## The elastic constant C12 across crystals that contain thorium and the search for a match

Using PET-OMat-S in UPET, we went through 11 crystals that contain thorium one candidate at a time, looking for one with an elastic constant C12 of 89 GPa, within 3 GPa.

Earlier calculations give the volume per atom for every candidate, as summarised in the following table.

| candidate | volume per atom (Å³) |
|---|---|
| ThPb2 (P4/nmm) | 31.5 |
| Th3Na (Cu3Au type) | 32.1 |
| ThPtPb (P-62m) | 24.9 |
| ThAl4C4 (I4/m) | 12.7 |
| ThAl8Ni4 (I4/mmm) | 14.9 |
| Th2Cu (I4/mcm) | 25.7 |
| ThSbTe (P4/nmm) | 30.2 |
| ThRu2Ge2 (I4/mmm) | 18.5 |
| ThCu2 (P6/mmm) | 19.4 |
| ThFe2Si2 (I4/mmm) | 15.7 |
| ThNi5 (P6/mmm) | 13.9 |

In earlier results for crystals that contain thorium, candidates with a larger volume per atom mostly had a lower elastic constant C12, so we let the volume per atom steer the search.

The search starts with Th2Cu, which gives 67 GPa. The value lies below the target, so we move to ThRu2Ge2, whose smaller volume per atom of 18.5 Å³ should help. It gives 139 GPa. A linear estimate from the two latest results points to a volume per atom around 23.5 Å³, and ThPtPb (24.9 Å³) is the nearest candidate still left. It gives 80 GPa. Being below the target, this calls for a candidate with a smaller volume per atom. ThCu2, at 19.4 Å³, gives 90 GPa. This is within the tolerance of the target value, so this crystal is the one we were looking for, found after four runs.